This memo reports a search among 10 crystals that contain indium for one with a band gap of 0.56 eV, to within 0.04 eV. Candidates are calculated one after another with PBEsol+D3(BJ) using SIESTA 5.4.2. Before these calculations, all structures were relaxed using r2SCAN+D3(BJ). Already available for all candidates is the mean atomic mass, shown below.

| candidate | mean atomic mass (u) |
|---|---|
| GaIn3Se2S2 (R3m) | 79.53 |
| In2SeS (Cm) | 85.17 |
| GaInSe2 (P-6m2) | 85.62 |
| Ga7InSe7S (P3m1) | 74.23 |
| AlIn7Se8 (Cm) | 91.41 |
| In4TeSe2S (P3m1) | 97.11 |
| InSe (P6_3/mmc) | 96.90 |
| In2TeSe (R3m) | 109.05 |
| GaInS3 (Cmc2_1) | 56.14 |
| InBi3S6 (R3m) | 93.41 |

Among crystals that contain indium, a higher mean atomic mass has mostly gone with a smaller band gap in earlier results, and the search uses this as a guide.

1. A first calculation for GaInS3 returns 1.74 eV.
2. Too high. Moving to a higher mean atomic mass, the next candidate is AlIn7Se8 (91.41 u), which gives 0.53 eV.

The crystal meets the requirement, so no further candidates are checked. Total: two runs.